This search looks among 9 crystals that contain calcium for a formation energy of −2.6420 eV/atom, within 0.1000 eV/atom, calculating one candidate at a time with PBEsol in VASP 6.6.1. Values of the volume per atom from earlier calculations are collected below for all candidates.

| candidate | structure | volume per atom (Å³) |
|---|---|---|
| CaSc2ZrO6 | I-42m | 12.030 |
| SrCaCo2O5 | Pmmm | 11.524 |
| SrCaNbFeO6 | F-43m | 11.358 |
| SrCaW2O6 | P4/mmm | 12.355 |
| Ca3Nb2O8 | C2/m | 14.379 |
| CaMg2Pb | P4/mmm | 27.137 |
| Ca2AuP | Cmcm | 25.548 |
| CaTi2SnO6 | P4/mmm | 11.622 |
| Ca3GeP | Pm-3m | 30.187 |

In earlier results for crystals that contain calcium, crystals with a larger volume per atom mostly show a higher formation energy, and the candidates are chosen accordingly.

The search begins with SrCaCo2O5, which gives −1.9083 eV/atom. Since the result is too high, SrCaNbFeO6 is chosen for its smaller volume per atom (11.358 Å³). It gives −2.6205 eV/atom. The search is complete, since this crystal's result is within the tolerance.